## Adjusting the mean nearest-neighbour distance of ZnBeS2 (R3m) by thickness of a film with (11-20) faces

We want to find the thickness of a film with (11-20) faces at which the mean nearest-neighbour distance of ZnBeS2 (R3m) comes to 2.09 Å, to within 0.01 Å, and use PET-OMat-S calculations in UPET for this purpose. Runs exist for 3.6, 5.4, 7.2 and 9 Å and for no other settings, so the question has to be answered on this grid.

The search begins at 7.2 Å, where the value is 2.12 Å.

This value lies above the target. One run alone does not tell us in which direction to go, so we try 5.4 Å next and obtain 2.11 Å.

We continue in the same direction to 3.6 Å, since the last step did not go far enough, and obtain 2.08 Å.

With this value inside the tolerance, the search is complete after three runs.